## The biaxial strain in its plane that gives Sb2TeSeS (single layer) a chosen maximum zone-centre phonon frequency without LO shift

The target is a maximum zone-centre phonon frequency without LO shift of 224 cm⁻¹ for Sb2TeSeS (single layer), within 1 cm⁻¹. The setting to vary is biaxial strain in its plane. Each run uses MACE-MPA-0 in MACE. The settings at which a calculation may be performed are restricted to 0, +1.5, +3 and +4.5 %.

The search begins at +3 %. There the value is 205 cm⁻¹.

The value is below the target. The direction is not yet known. A second run at 0 % gives 224 cm⁻¹.

The target is 224 cm⁻¹, and this is within the tolerance. We stop here.